The target was a band gap of 2.600 eV, within 0.100 eV, and the candidates were 15 crystals of space group I-42d. I calculated them one at a time with PBE0 in VASP 6.6.1. The geometries came from an earlier relaxation with PBEsol. Each candidate's mean atomic mass was known in advance and is given here.

| candidate | mean atomic mass (u) |
|---|---|
| LiGaTe2 | 83 |
| InCuSe2 | 84 |
| InBN2 | 38 |
| SiO2 | 20 |
| LiGaSe2 | 59 |
| SnSe2 | 92 |
| GaInN2 | 53 |
| AgGaS2 | 60 |
| SnS2 | 61 |
| GaCuTe2 | 97 |
| ScInN2 | 47 |
| TiSe2 | 69 |
| LiGaS2 | 35 |
| MgCdTe2 | 98 |
| MgSiAs2 | 51 |

In earlier results for crystals of space group I-42d, the band gap was mostly smaller when the mean atomic mass was higher, which I used to pick the next candidate.

The first candidate was LiGaTe2, and its band gap came out as 3.181 eV. Since the value was too high, I went for SnSe2, with a higher mean atomic mass of 92 u. It came out at 2.617 eV. The result was within the tolerance, so the search among the crystals ended here after two runs.